To find the biaxial strain in the (001) plane at which the density of AlGa5N6 (Cm) comes to 5.67 g/cm³, give or take 0.01 g/cm³, I did a series of PBEsol runs in VASP. I have -1.6, -0.8, 0, +0.8 and +1.6 % to choose from when setting up runs, and nothing in between.

At -1.6 % the result is 5.79 g/cm³.

The result so far is too high. Since stretching a crystal usually lowers its density, I moved to 0 %, which gives 5.67 g/cm³. That is within the tolerance, so the search ends here.